The aim is to find, among 10 crystals that contain bismuth, one with an effective hole mass of 0.397 mₑ (tolerance 0.030 mₑ). Each candidate is calculated in turn with rVV10 in the unnamed code.

Each candidate's minimum direct gap, from earlier calculations:

| candidate | structure | minimum direct gap (eV) |
|---|---|---|
| Al2Bi2Te3S3 | Pm | 0.6 |
| GeSnBi4Te8 | C2/m | 0.4 |
| BiTeCl | P6_3mc | 1.0 |
| Bi4Se3S3 | Pm | 1.1 |
| InBiS3 | R3m | 1.0 |
| BiSbTeSe2 | R3m | 0.3 |
| GeBi2Te4 | R-3m | 0.5 |
| TaSn2BiO6 | Pmm2 | 1.6 |
| BiSbAs2O8 | Pm | 3.1 |
| SiBiTe3 | R-3 | 0.4 |

Among crystals that contain bismuth, a larger minimum direct gap has mostly gone with a larger effective hole mass in earlier results. The choice follows this. First up is BiTeCl: 0.653 mₑ. Above the target, hence GeBi2Te4 next, whose minimum direct gap of 0.5 eV is smaller. Result: 0.106 mₑ. Too low. Next is Al2Bi2Te3S3, with the larger minimum direct gap of 0.6 eV, giving 0.406 mₑ. That is within tolerance. This crystal is the one looked for, and the search ends.